## Selecting a crystal from crystals that contain mercury by its Young's modulus

The aim is to find which of 11 crystals that contain mercury has a Young's modulus of 38.84 GPa, within 0.50 GPa. The Young's modulus is calculated for one candidate at a time, with PET-OMAD-S in UPET. Earlier calculations give the mean nearest-neighbour distance of every candidate. These values are collected in the table below.

| candidate | structure | mean nearest-neighbour distance (Å) |
|---|---|---|
| Hg5Se4S | R3m | 2.620 |
| Al3InHg2Se8 | C2 | 2.456 |
| K2HgSnTe4 | I-42m | 2.998 |
| ZnCd3HgTe5 | R3m | 2.759 |
| Cd4HgTe3Se2 | Imm2 | 2.730 |
| CoHgPd2O4 | C2/m | 1.943 |
| LiHg | CsCl type | 2.817 |
| Hg4TeSe2S | Cm | 2.619 |
| Zn2Cd3HgTe6 | Cm | 2.710 |
| ZnHgSnSe4 | I-4 | 2.495 |
| Zn3HgTe2Se2 | P3m1 | 2.547 |

For crystals that contain mercury, earlier results link mean nearest-neighbour distance and Young's modulus. Those with a larger mean nearest-neighbour distance mostly have a lower Young's modulus. This relation guides the choice.

Beginning with K2HgSnTe4, the calculated Young's modulus is 22.73 GPa. A result that is too low calls for a smaller mean nearest-neighbour distance. The candidate ZnCd3HgTe5 has 2.759 Å. It yields 39.09 GPa. The target was 38.84 GPa, and this result lies within the tolerance. This crystal is therefore the one that was sought.